Calculations with LAK in VASP 6.6.1 are used to find, among 13 crystals of space group P3m1, one whose minimum direct gap is 1.530 eV within 0.100 eV. Candidates are taken one at a time. Before these calculations, the crystal structures were relaxed with PBE. Each candidate is listed below together with its mean atomic mass, which is already known.

```
candidate    mean atomic mass (u)
Ga4In2As3P3                    69
AlGaInP3                       51
Al5GaIn2N8                     34
ZnCdTeSe                       96
Si3Ge2C5                       29
B2SbAs                         55
Al3In3As5P                     69
Ga2InBP4                       49
LaAgSO                         74
CdGePN                         58
Mg4GeSnO8                      30
CdGeAsN                        68
AlGa2In3N6                     50
```

Earlier results for crystals of space group P3m1 show that those with a higher mean atomic mass mostly have a smaller minimum direct gap. This trend, which holds for crystals of space group P3m1, guides the choice of candidates. The first calculation, for Si3Ge2C5, yields 4.064 eV. Too high, so the search moves to a higher mean atomic mass. Ga4In2As3P3, at 69 u, yields 0.381 eV. On a straight line through the two latest results, the target corresponds to a mean atomic mass of about 57 u. Among the remaining candidates CdGePN is nearest, with 58 u. Its value is 1.009 eV. A straight line through the last two results puts the target at a mean atomic mass of about 49 u. Of the candidates left, Ga2InBP4 comes closest (49 u), and it gives 0.332 eV. With Ga2InBP4 the result moves the wrong way, so the mean atomic mass is only a rough guide. The search continues from here. Since the result falls short of the target, Mg4GeSnO8 is chosen next for its lower mean atomic mass of 30 u. Its value is 3.335 eV. A linear estimate based on the last two results puts the required mean atomic mass at about 41 u. The nearest candidate left is Al5GaIn2N8, with 34 u, and the calculation gives 1.554 eV. This crystal matches the target within the tolerance and is the one sought.